**Finding the pressure that gives a target lattice parameter a for Ge2SeS (Pmn2_1)**

The aim is the pressure at which Ge2SeS (Pmn2_1) has a lattice parameter a of 3.791 Å (tolerance 0.002 Å). Runs were done with rVV10 in the unnamed code. There are no runs outside 0, 1.5, 3 and 4.5 GPa, so intermediate settings cannot be checked.

At 0 GPa the result is 3.834 Å. Current result: too high. Pressure usually shortens the lattice parameters, so the correction points one way, and 3 GPa is the next run. It gives 3.807 Å. A straight line through the last two runs hits the target at about 4.8 GPa. The nearest available setting is 4.5 GPa, which gives 3.792 Å. That is close enough to 3.791 Å to be within the tolerance, so no further runs are needed.